# Matching a desired bulk modulus within a set of crystals that contain germanium

We want to find, among 12 crystals that contain germanium, one whose bulk modulus is 223.80 GPa to within 6.00 GPa. Each candidate is calculated in turn with PET-OMAD-S in UPET 0.3.1.

The following table gives the volume per atom of the candidates, as found in earlier calculations.

```
candidate            volume per atom (Å³)
Si2GeSnO8 (Cmmm)                     9.27
Si3Ge3N8 (C2)                       10.43
SiGe2 (C2/m)                        21.71
Si2GeSnPbC3 (Cm)                    15.77
Si7Ge (P-43m)                       20.32
Ti3TaSi3Ge (Pm)                     14.88
SiGe (rock salt)                    17.27
ZrTiSiGe (Pmmm)                     16.49
Ge7Pb (P3m1)                        24.89
Sc3GaGe (Pm-3m)                     24.35
Pt4Si3Ge (Cmc2_1)                   15.19
Zr2WMoSi4Ge4 (Pmm2)                 15.41
```

Earlier results help here. Among crystals that contain germanium, those whose volume per atom is larger mostly have a bulk modulus that is lower, and this guides the choice.

For Si2GeSnPbC3, the first candidate, the result is 122.35 GPa. This is too low, so we turn to a crystal with a smaller volume per atom: Si2GeSnO8, with 9.27 Å³. It gives 245.46 GPa. A linear estimate from the last two results suggests a volume per atom near 10.41 Å³. The closest remaining candidate is Si3Ge3N8, at 10.43 Å³, which yields 221.20 GPa. It matches the target of 223.80 GPa, and the search stops with this crystal.